The task is to find which of 11 crystals that contain tin has a volume per atom of 20.175 Å³, within 0.400 Å³. The volume per atom is calculated for one candidate at a time with PBE in GPAW. Already known for every candidate is the mean atomic mass, listed here:

| candidate | structure | mean atomic mass (u) |
|---|---|---|
| Ag3Hg3Sn2 | Pmm2 | 145.35 |
| Si2GeSn | P3m1 | 61.88 |
| Cu3AuSn4 | P2/m | 107.81 |
| MgZn2CdSn2O8 | Pm | 45.21 |
| NaFeSn | P6_3/mmc | 65.85 |
| Ge4SnC5 | I-4m2 | 46.93 |
| MnSnO4 | Cmmm | 39.61 |
| CoNiSn4 | P4/nmm | 98.74 |
| CdSnAs2 | R-3m | 95.24 |
| Ti6Sn2B | P-62m | 59.49 |
| Si5Ge2SnC4 | Pmm2 | 37.70 |

Among crystals that contain tin, a higher mean atomic mass mostly goes with a larger volume per atom, according to earlier results. This guides the choice of candidates.

For MnSnO4, the first candidate, the result is 11.054 Å³.

With the value too low, Cu3AuSn4 follows, with a higher mean atomic mass of 107.81 u. It yields 20.480 Å³.

The value meets the target 20.175 Å³ within the tolerance, so this crystal is the result of the search.